For MgTa2SnO8 (Amm2), the question is which biaxial strain in the (010) plane yields a minimum direct gap of 2.836 eV within 0.008 eV. Calculations with r2SCAN, carried out in VASP, provide the answer. The structures used here had previously been relaxed with PBE. No settings other than -1, -0.5, 0, +0.5 and +1 % were considered in the runs.

We begin at 0 %, where the calculation yields 2.770 eV.

Being below the target, this result calls for a second run to fix the direction. At -0.5 %, the value is 2.720 eV.

A linear estimate from the last two results places the target near +0.66 %. We therefore run at +0.5 %, the closest available setting, and obtain 2.816 eV.

That moved toward the target without reaching it. Continuing in the same direction to +1 % gives 2.857 eV.

It is not possible to reach 2.836 eV within the tolerance with the available settings. The two neighbouring settings +0.5 % and +1 % give results on either side of it, the closer being +0.5 % at 2.816 eV. Taking a straight line between them, the target would correspond to about +0.74 %.